### Finding the biaxial strain in the (010) plane that gives Y2ScNbO7 (Cm) a chosen strain normal to the plane

For Y2ScNbO7 (Cm), the question is which biaxial strain in the (010) plane gives a strain normal to the plane of 1.699 % within 0.300 %. It is answered with PET-OMAD-S calculations, run in UPET. For this question the available settings are -2.4, -1.2, +1.2 and +2.4 %. No other values can be computed.

The result of the first run, at +2.4 %, is -3.166 %.

It is known that a crystal that is stretched in a plane usually gets thinner across it. As the value obtained so far is too low, the search moves to +1.2 %, and the result there is -1.624 %.

Drawing a straight line through the two latest points puts the target at roughly -1.4 %. At -1.2 %, the nearest available setting, the result is 1.626 %.

The result lies within the tolerance, and the search stops here.